### Finding the thickness of a film with (100) faces at which Cu2As (P4/nmm) reached a chosen density of states near the Fermi level

The question was at which thickness of a film with (100) faces Cu2As (P4/nmm) would have a density of states near the Fermi level of 0.296 states/eV per atom, to within 0.030 states/eV per atom. Calculations with PBEsol in SIESTA were used to answer it. All crystals had first been relaxed with r2SCAN, and these structures were then used for the calculations. Because runs were possible at 3.8, 5.6, 7.5 and 9.4 Å only, the search was restricted to this set of settings.

A first run was made at 7.5 Å. It gave 0.514 states/eV per atom. The value was above the target. Since one run could not show the direction, a second run was made at 5.6 Å, which gave 0.570 states/eV per atom. The last step had moved the result away from the target, so the search turned to the other side. The run at 9.4 Å gave 0.303 states/eV per atom. This result was close enough to the target of 0.296 states/eV per atom, and the search was stopped after three runs.